At what biaxial strain in the (0001) plane does Cu3TeSe2 (P3m1) reach a density of 6.23 g/cm³, within 0.01 g/cm³? I addressed this with a series of PBEsol calculations in Quantum ESPRESSO 7.5. Calculations can be carried out only at the following settings: 0, +1, +2 and +3 %.

The first run, at +1 %, gave 6.41 g/cm³.

Given that stretching a crystal usually lowers its density, and that the value so far was too high, the appropriate next setting was +3 %. At this setting I found 6.23 g/cm³.

This is close enough to 6.23 g/cm³ to fall within the tolerance, so no further runs were needed.